In this exercise we ask at which biaxial strain in the (001) plane the in-plane stress of Al2In3As5 (Cm) reaches 0.66 GPa, within 0.10 GPa. We answer the question with SevenNet-0 calculations in SevenNet 0.13.0. The calculations in this exercise can only be run at the following settings: -1.5, -0.75, +0.75 and +1.5 %.

The first calculation, at -0.75 %, yields -0.59 GPa.
Our current result is too low, and we know that more stretching needs more tensile stress. This tells us which side of the range to search, and the next run, with +1.5 %, gives 1.17 GPa.
If we draw a straight line through the two most recent results, it meets the target near +0.85 %. We therefore run at +0.75 %, the closest setting we can use, and get 0.59 GPa.
This lies within the tolerance of the target, so the search ends here.